Target: a mean nearest-neighbour distance of 1.9672 Å for Lu2ScAlO6 (I4/m), within 0.0020 Å. Variable: pressure. Method: PBEsol in GPAW. The available settings are limited to 0, 4, 8 and 16 GPa.

Starting at 16 GPa, the calculation gives 1.9258 Å. The value is too low. Since pressure usually brings the atoms closer together, the next setting is 4 GPa, which gives 1.9554 Å. A straight line through the last two runs reaches the target at about -0.8 GPa. The nearest available setting, 0 GPa, gives 1.9669 Å. This meets the target of 1.9672 Å within tolerance, so no further runs are needed.